Tuning the lattice parameter a of LaPb3 (Cu3Au type) by share of Pb replaced by Sn

This experiment determines, with WC in SIESTA, the share of Pb replaced by Sn at which LaPb3 (Cu3Au type) has a lattice parameter a within 0.01 Å of 4.86 Å. No setting other than 0, 33.3, 66.7 and 100 % can be used in the runs.

At 0 % the first result is 4.91 Å. The first run used an end setting of the range and its result was too high, so only settings on one side remain. The next is 66.7 %, which gives 4.81 Å. The last two runs, joined by a straight line, place the target at about 33 %. At 33.3 %, the nearest setting available, the result is 4.86 Å. The result agrees with the target of 4.86 Å to within the tolerance, so the search is complete after three runs.